At which pressure does the density of Zn3Cd2SeS4 (R3m) reach 4.726 g/cm³, within 0.004 g/cm³? To answer this, calculations with Stillinger-Weber in LAMMPS are run at several settings. Runs can be made at 0, 0.5, 1 and 1.5 GPa, but not at values in between or beyond these.

The search opens with a run at 0 GPa, and the result is 4.663 g/cm³. The result up to this point is too low. It is known that pressure raises the density, so the setting has to be shifted accordingly, and with 0.5 GPa the calculation gives 4.694 g/cm³. Drawing a straight line through the two latest results, we expect the target near 1.02 GPa. We therefore run at 1 GPa, the closest setting available, and obtain 4.724 g/cm³. That is within the tolerance around the target of 4.726 g/cm³, which brings the search to an end.